The aim is to identify, among 11 crystals of space group P6_3mc, a crystal whose minimum direct gap is 4.09 eV within 0.10 eV. Candidates are calculated sequentially with PBEsol+D3, using SIESTA.

For each candidate, the volume per atom from earlier calculations is given in the following table.

| candidate | volume per atom (Å³) |
|---|---|
| ZnS | 19.066 |
| MgS | 22.540 |
| SiC | 10.421 |
| SnS2 | 21.914 |
| Ga2InP3 | 21.869 |
| CaI2 | 37.977 |
| CdI2 | 34.273 |
| Ga2InN3 | 12.713 |
| MgI2 | 33.295 |
| Ga2SeS | 22.522 |
| ZnTe | 28.240 |

Among crystals of space group P6_3mc, a larger volume per atom has in earlier results mostly gone with a larger minimum direct gap, and the choice is made accordingly.

The search begins with Ga2InP3, which gives 0.91 eV. Since the value falls short of the target, the search moves to a larger volume per atom and takes CaI2 (37.977 Å³). Its result is 4.15 eV. The result agrees with the target of 4.09 eV within the tolerance, and this crystal is therefore the one that was sought.